Among 11 crystals that contain nitrogen, I want the one whose band gap comes to 3.299 eV within 0.100 eV. The band gap is calculated with LDA+SOC in VASP, candidate by candidate. The structures were relaxed beforehand with r2SCAN, not with the method used here. Known mean atomic mass of each candidate:

| candidate | structure | mean atomic mass (u) |
|---|---|---|
| Mo2N | P-31m | 69 |
| Zr2Hf2CN2 | I-4m2 | 83 |
| Sr2SiGeN4 | I-4 | 41 |
| Hf4CN2 | I-4m2 | 108 |
| Zr4CN2 | I-4m2 | 58 |
| InN | wurtzite | 64 |
| Ca2SiGeN4 | I-4 | 30 |
| Cd2SiGeN4 | I-4 | 48 |
| Mg2SiGeN4 | I-4 | 26 |
| Ba2SiGeN4 | I-4 | 54 |
| YN | P6_3/mmc | 51 |

Earlier results for crystals that contain nitrogen show that those with a higher mean atomic mass mostly have a smaller band gap. I use this to choose the next candidate.

I start with Zr2Hf2CN2: 0.000 eV. Below target, so I go to Ca2SiGeN4, with a lower mean atomic mass of 30 u, and get 3.688 eV. Linear estimate: a mean atomic mass of about 36 u. Among the remaining crystals Sr2SiGeN4 comes closest at 41 u. It gives 3.351 eV. This is the crystal sought. Search finished after three runs.